To find a band gap of 2.07 eV within 0.08 eV among 9 crystals of space group Pmn2_1, we calculated the candidates one at a time with PBEsol+D3(BJ) in GPAW. For the structures, we relied on a prior relaxation with PBEsol. The candidates and their known values of mean atomic mass are listed below.

```
candidate   mean atomic mass (u)
SrCaH4                      22.0
Al2AsP                      40.0
SnSiO4                      35.1
MgCdSe2                     73.7
RbNaLi2O2                   25.7
BaCaH4                      30.2
CaPbH4                      41.9
GaIn2Sb2As                 103.0
HgSO4                       49.4
```

For crystals of space group Pmn2_1, earlier results point to a rule: a higher mean atomic mass usually means a smaller band gap. That guides the choice of candidates.

First up is GaIn2Sb2As. Its band gap comes out at 0.00 eV. Since that is too low, we pick Al2AsP, whose mean atomic mass is lower at 40.0 u. Its result is 1.53 eV. That is too low, so next comes a crystal with a lower mean atomic mass: SrCaH4, at 22.0 u. It gives 2.72 eV. From the last two results, a straight line suggests a mean atomic mass of roughly 31.8 u. We try BaCaH4 (30.2 u), the nearest remaining, and get 2.11 eV. That fits, so the search stops with this crystal.